### Screening crystals of space group P6_3/mmc that contain iron for a target formation energy

This search looks for a crystal with a formation energy of -0.323 eV/atom, within 0.030 eV/atom, among 14 crystals of space group P6_3/mmc that contain iron. The formation energy is calculated with PBEsol in VASP, one candidate at a time. Earlier calculations give the volume per atom for every candidate. They are listed below.

\begin{tabular}{lr}
\hline
candidate & volume per atom (Å³) \\
\hline
Fe2Si & 10.833 \\
MnFeGe & 12.162 \\
FeMoSn & 15.292 \\
Be2Fe & 8.296 \\
CrFeGe & 12.378 \\
FeSi & 14.912 \\
Fe3Ge & 11.480 \\
Fe3Sn & 13.191 \\
MnFeSn & 14.186 \\
TiFe2 & 11.824 \\
Fe2Pd & 12.921 \\
FeGe & 16.803 \\
Fe2Pb & 15.161 \\
FeWN2 & 9.298 \\
\hline
\end{tabular}

Among crystals of space group P6_3/mmc that contain iron, a larger volume per atom mostly goes with a higher formation energy. The search uses this to choose the next candidate. The search begins with MnFeGe, which gives a formation energy of -0.072 eV/atom. The value exceeds the target. A crystal with a smaller volume per atom is chosen next: Fe2Si, at 10.833 Å³. It gives -0.351 eV/atom. The sought crystal has been found. No further candidates are checked.